### Ga6As5P (Cm): finding the right share of Ga replaced by In for a target formation energy

Take Ga6As5P (Cm). Which share of Ga replaced by In gives it a formation energy of -0.3039 eV/atom, to within 0.0060 eV/atom? We'll find out by running PBEsol in SIESTA. We can't pick any setting we like. We can run at 0, 16.7, 50, 83.3 and 100 %, and only there.

At 83.3 %, the result is -0.2288 eV/atom. That's our starting point. That's too high. One run doesn't tell us which way to go. So we try 100 % next. It gives -0.2155 eV/atom. That moved us away from the target. So next is 50 %, on the other side. We get -0.2575 eV/atom. We're closer, but not there yet. Keep going, to 16.7 %. That gives -0.3030 eV/atom. Target met. At 16.7 % the result is -0.3030 eV/atom, after four runs in total.